# Finding the pressure that gives CaZn2P2 (P-3m1) a chosen band gap

At which pressure does the band gap of CaZn2P2 (P-3m1) come to 0.82 eV, within 0.01 eV? We determine this with PBE in Quantum ESPRESSO. We use crystal structures that were relaxed beforehand with PBEsol. Calculations are possible at 0, 5, 10 and 20 GPa and at no intermediate or further settings.

A first calculation at 10 GPa gives 0.70 eV.

The value is too low. With only one run we cannot tell the direction, so we try 0 GPa as well and obtain 0.82 eV. This lies within the tolerance of the target, so the search ends.